Among 11 crystals of space group C222, is there one whose effective electron mass comes to 0.4 mₑ, within 0.1 mₑ? The effective electron mass of each candidate is worked out in turn, using PBEsol in GPAW.

Previous calculations supply the minimum direct gap of all the candidates, gathered in the table below.

| candidate | minimum direct gap (eV) |
|---|---|
| GeC2O6 | 4.05 |
| Hf2CO6 | 4.60 |
| In6AsP5 | 0.41 |
| Hf2GeO6 | 4.58 |
| Zr2HfSnO8 | 4.14 |
| MgZn5O6 | 1.01 |
| Hf3TiO8 | 3.07 |
| HfSn3O8 | 2.51 |
| ZrSi2O6 | 5.29 |
| HfSi2O6 | 5.16 |
| Zr2HfGeS8 | 0.52 |

Looking at earlier results for crystals of space group C222, a larger minimum direct gap generally comes with a larger effective electron mass. This trend, limited to crystals of space group C222, shapes the search. For GeC2O6, the first crystal calculated, the effective electron mass is 0.8 mₑ. Too high, so we turn to a smaller minimum direct gap, choosing MgZn5O6 (1.01 eV), which gives 0.2 mₑ. A linear estimate from the two latest results places the target at about 2.02 eV in minimum direct gap. HfSn3O8, at 2.51 eV, is the closest remaining candidate, giving 0.3 mₑ. That settles it: this is the crystal that meets the target of 0.4 mₑ.